### InBi2 (P6/mmm): finding the share of Bi replaced by Sb that gives the wanted lattice parameter a

This page records a search for the share of Bi replaced by Sb that brings the lattice parameter a of InBi2 (P6/mmm) to 5.651 Å (tolerance 0.010 Å), using PET-OMat-S in UPET. The only settings available for runs are 0, 25, 50, 75 and 100 %.

I started at 100 %, which gives 5.564 Å. Since the starting setting was already an extreme one and the result was too low, I could only move in one direction. The next run, with 50 %, gives 5.688 Å. By a straight line through the two latest results the target lies at about 65 %. At 75 %, the closest available, I get 5.620 Å. I stopped here without a setting that works. The neighbours 50 % and 75 % give results on either side of 5.651 Å, and neither falls within the tolerance. 75 % comes closest with 5.620 Å. Interpolating linearly between them gives about 64 %.